**The electron affinity of ZnCd3Se4 (I-42m) as a function of number of layers, with a search for a target value**

Here I determine, with PBE+D3(BJ) calculations in VASP 6.6.1, the number of layers at which ZnCd3Se4 (I-42m) has an electron affinity of 4.83 eV within 0.04 eV. Runs were possible only at 1, 2, 3 and 5 layers, so the answer is limited to these settings.

Starting at 1 layer, I get 4.03 eV. The first run uses the setting at one end of the range and gives a value that is too low. Only settings on one side remain, so 3 layers comes next. It gives 4.64 eV. That moved in the right direction but fell short, so the next run is at 5 layers, further on, with 4.82 eV. With this, the search is done. The result is within the tolerance, and it took three runs.

The table below lists all runs described above, in the order I made them.

```
layers  electron affinity (eV)
1                         4.03
3                         4.64
5                         4.82
```